### Screening crystals of space group Cm for a target band gap

This memo tracks a search over 10 crystals of space group Cm. Target band gap: 0.884 eV, within 0.100 eV. Runs use HSE06 in VASP, one crystal at a time.

Earlier calculations give the formation energy of each candidate:

| candidate | formation energy (eV/atom) |
|---|---|
| MgHgS2 | -0.877 |
| InBiO3 | -1.362 |
| Al2GaCd3Sb3Te3 | -0.401 |
| Cu2HgSnSeS3 | -0.391 |
| Ga4Te2Se3S | -0.642 |
| GaBiO3 | -1.557 |
| Cu2HgSiTeSeS2 | -0.393 |
| Sc3Al4GaN8 | -1.458 |
| MgInAgSe3 | -0.828 |
| AlBiO3 | -2.141 |

Earlier results on crystals of space group Cm are used here. In that group, the band gap is mostly smaller where the formation energy is higher.

First candidate: Sc3Al4GaN8. Its band gap is 4.475 eV. Above target. Next candidate: Cu2HgSnSeS3, whose formation energy is higher at -0.391 eV/atom. Result: 0.759 eV. By a straight line through the last two results, the target lies near -0.427 eV/atom in formation energy. Al2GaCd3Sb3Te3 is closest at -0.401 eV/atom. It gives 1.325 eV. The result is above target. We move to a higher formation energy and pick Cu2HgSiTeSeS2 (-0.393 eV/atom). Result: 1.200 eV. The search ends here without a match. The expected formation energy lies between -0.393 eV/atom and -0.391 eV/atom. This follows from the data collected and the rule used to pick candidates. The untried candidates all lie outside this range. Cu2HgSnSeS3 came closest, with 0.759 eV.